Which of 12 films with (110) faces reaches an ionisation energy of 5.901 eV, within 0.100 eV? Candidates are calculated one after another with HSE06 in VASP. Geometries come from an earlier relaxation with PBE.

Earlier calculations give the band gap for each candidate:

```
candidate           crystal structure                     film  band gap (eV)
Sr3Ca6BiSb2P3(110)                  –   9 Å, Sb at the surface          0.821
Si(110)                       diamond          9.7 Å, H-capped          1.742
BaSrMg4N4(110)                      –  11 Å, Sr at the surface          0.458
In2SbAs(110)                        –   9 Å, As at the surface          1.102
Ga2Ag2TeS3(110)                     –   8 Å, Te at the surface          2.617
CsI(110)                    CsCl type                   16.5 Å          4.282
InAgSe2(110)                    I-42d                    6.6 Å          2.214
HgSe(110)                 zinc blende                    4.4 Å          1.890
In2Ge2O7(110)                    C2/m                    5.3 Å          3.204
BeS(110)                  zinc blende                    5.2 Å          3.259
LiCdAs(110)              half-Heusler                    4.5 Å          1.667
Li2S(110)                antifluorite                   10.1 Å          4.440
```

The choice is guided by earlier results for films with (110) faces: where the band gap is larger, the ionisation energy is mostly higher as well.

Starting with Sr3Ca6BiSb2P3(110), the calculated ionisation energy is 3.814 eV. The value is too low. Ga2Ag2TeS3(110), whose band gap is larger at 2.617 eV, gives 6.159 eV. A straight-line estimate gives a band gap of about 2.419 eV. Of the remaining candidates, InAgSe2(110) at 2.214 eV is nearest. Result: 6.281 eV. The result for InAgSe2(110) moved away from the target, against the rule of thumb. Band gap is not the only factor. HgSe(110) follows, chosen for its smaller band gap of 1.890 eV. Result: 5.917 eV. The result lies within the tolerance, so the search stops at this crystal.